To find the biaxial strain in the (11-20) plane that brings the maximum atomic spin moment of Fe2Ni5 (R-3m) to 2.391 μB (tolerance 0.004 μB), we ran a series of PBEsol calculations in the unnamed plane-wave code. Only the settings -0.75, 0, +0.75 and +1.5 % are accessible in the present set of runs.

Starting from +1.5 %, we obtain 2.403 μB. 0 % was tried next, because the first run, made at the end of the range of settings, gave a value that was too high and left candidates on one side only. It gave 2.358 μB. At +0.75 %, the setting closest to the linear estimate of +1.10 %, the result is 2.384 μB. The search ended without a match. Although the target of 2.391 μB falls between the results for +0.75 % and +1.5 %, which are adjacent settings, both lie outside the tolerance. Of the two, +0.75 % comes closest (2.384 μB). A straight line between them reaches the target at roughly +1.03 %.